At which biaxial strain in the (010) plane does the in-plane stress of ZrSi2Ge2SnN8 (Pm) come to -8.562 GPa, within 0.900 GPa? We run PET-OMAD-S calculations in UPET 0.3.1 to find out. At present the workflow accepts just the settings -3, -1.5, +1.5 and +3 %.

At +3 %, the first calculation yields 9.460 GPa.

The current value is too high, and more stretching needs more tensile stress. The next run therefore uses -1.5 % and returns -4.169 GPa.

A straight line through the last two runs reaches the target at about -3.0 %. The nearest available setting is -3 %, and it gives -8.612 GPa.

This is within the tolerance, so the search ends.